One candidate at a time, r2SCAN calculations in the unnamed code give the density of 13 crystals that contain gallium, with the aim of reaching 4.994 g/cm³ within 0.100 g/cm³.

The candidates are listed below together with their known mean atomic masses.

```
candidate	structure	mean atomic mass (u)
Ga2InAs2P	P3m1	72.51
GaCdBiTe	R3m	129.68
SrAlGaS4	P4/nbm	44.65
Ga2HgS4	P-42m	66.90
YGa2	P6/mmm	76.12
Mg2GaCuSe4	I-42m	62.22
Ba2TaGaO6	Fm-3m	62.13
Al2Ga3SbP4	R3m	50.88
GaInSb2	C222	107.02
AlGa2InAs4	Amm2	72.62
Sc4AlGaAs6	P3m1	60.51
Ga2SbAsN2	P3m1	60.69
Al2GaIn	Pm	59.63
```

The search is guided by earlier results for crystals that contain gallium, in which those with a higher mean atomic mass mostly also have a higher density. Starting with SrAlGaS4, the calculation gives 3.115 g/cm³. With the value too low, a candidate with a higher mean atomic mass follows. YGa2, whose mean atomic mass is 76.12 u, gives 6.069 g/cm³. According to a straight line through the last two results, a mean atomic mass of about 64.67 u should meet the target. The closest of the remaining crystals is Ga2HgS4, with 66.90 u, which gives 4.861 g/cm³. A straight line through the last two results puts the target at a mean atomic mass of about 67.92 u. Of the candidates left, Ga2InAs2P comes nearest (72.51 u), and it gives 5.070 g/cm³. The crystal therefore meets the condition, and no further candidates need to be checked.